Finding the biaxial strain in the (100) plane that gives Bi2TeO2 (I4/mmm) a target volume per atom

Question: at which biaxial strain in the (100) plane does the volume per atom of Bi2TeO2 (I4/mmm) reach 20.164 Å³, within 0.030 Å³? Calculations with PET-OMAD-S in UPET 0.3.1 answer it. Runs are available only at 0, +0.8, +1.6 and +2.4 %.

The search starts at 0 %. The result is 19.837 Å³. The value is too low, and stretching a crystal usually gives it more volume. So +0.8 % comes next. It gives 20.026 Å³. A linear estimate from the last two runs puts the target at about +1.38 %. The next run is at +1.6 %, the nearest setting. Result: 20.167 Å³. This is within the tolerance. The search ends.